Using the share of In replaced by Al to bring the band gap of InN (wurtzite) to a wanted value

Problem: at which share of In replaced by Al does the band gap of InN (wurtzite) reach 4.28 eV, within 0.20 eV? We answer this with LDA calculations in CP2K. Before these calculations, all structures were relaxed with a different method, PBE. Calculations are available only at the following settings: 0, 37.5, 62.5, 87.5 and 100 %.

We begin at 37.5 % and obtain 0.84 eV. One run cannot show whether to increase or decrease the setting, and the value is too low. At 87.5 % we obtain 3.12 eV. The direction was right, the distance too short. Going on to 100 % yields 4.15 eV. Since this result is within the tolerance of the target, no further run is needed.